We look for the biaxial strain in the (10-10) plane that brings the density of WMoSb2 (P-6m2) to 10.837 g/cm³, with a tolerance of 0.010 g/cm³, using PET-MAD-S 1.6 calculations in UPET 0.3.1. Calculations can only be run at the following settings: -0.8, 0, +0.8 and +1.6 %.

At -0.8 %, the first calculation gives 11.114 g/cm³. The current value is too high, and stretching a crystal usually lowers its density. This points towards 0 %, where the result is 11.025 g/cm³. From a straight line through the two most recent points, the target lies near +1.69 %. At +1.6 %, the nearest available setting, the result is 10.841 g/cm³. That is within the tolerance, so the search finishes after three runs.